**Selecting among sheets that contain sulfur by electron affinity**

We screened 13 sheets that contain sulfur for an electron affinity of 5.30 eV, within 0.06 eV, by calculating one candidate at a time with HSE06 in VASP. The calculations were carried out on structures relaxed with PBEsol. The following table lists the candidates together with their band gap, taken from earlier calculations.

| candidate | band gap (eV) |
|---|---|
| Zr2TiS6 | 1.384 |
| WMo3S8 | 2.311 |
| CrPS4 | 2.159 |
| TiSnS4 | 0.838 |
| PtSnSe2S2 | 1.556 |
| Ge3Sn3Se8S4 | 1.000 |
| CoPS4 | 2.165 |
| Hf2SnSe3S3 | 1.274 |
| HfS3 | 1.937 |
| CdSnAs2S6 | 1.965 |
| Zr8TeSe3S12 | 1.167 |
| Sn4S3O | 2.233 |
| GeSnS4 | 1.864 |

Among sheets that contain sulfur, a larger band gap had mostly gone with a smaller electron affinity in earlier results, and this was used to select the next candidate.

For HfS3, calculated first, the electron affinity came out as 4.55 eV.

Since the value fell short of the target, the next candidate was chosen with a smaller band gap. The calculation for PtSnSe2S2 (1.556 eV) yielded 4.46 eV.

The value for PtSnSe2S2 did not follow the rule of thumb and lay further from the target. The band gap alone thus did not decide the outcome, and the search proceeded. To raise the result, we selected Ge3Sn3Se8S4, whose band gap of 1.000 eV was smaller, and obtained 5.32 eV.

The search among crystals ended here, as this candidate matched the target within the tolerance.